The goal is a lattice parameter a of 5.8286 Å, within 0.0020 Å, for Zr2TiPb3O9 (P3m1). The setting to adjust is the share of Pb replaced by Ba, and each run uses PBE in VASP. You may choose from 0, 33.3, 66.7 and 100 %, and no other settings are possible.

We start at 66.7 % and obtain 5.8544 Å. Next, to find out which way to move from a value that is too high, we run at 33.3 %: 5.8423 Å.

Since the last step did not go far enough, we continue to 0 % and get 5.8276 Å. The target of 5.8286 Å is now met within the tolerance, and the search is complete. An interpolated setting for exactly 5.8286 Å would be about 2.3 %.